Using PBEsol in the unnamed plane-wave code, we will search for the strain along [11-20] under uniaxial stress at which the transverse strain of CaSi2 (R-3m) comes to 0.40 %, allowing a deviation of 0.05 %. In this tutorial, the only settings we can run are -2.4, -1.2, +1.2 and +2.4 %.

Starting at −2.4 %, the result is 0.49 %.

So far the value is too high. Since a crystal that is stretched in one direction usually shrinks across it, the next setting should lie on the side this points to, so we try −1.2 %. It gives 0.26 %.

Here no available setting hits the target. Between −2.4 % and −1.2 %, two neighbours, the results fall on either side of 0.40 %, and both miss the tolerance. The nearest result comes from −2.4 %: 0.49 %. A straight-line estimate puts the target at about −1.9 %.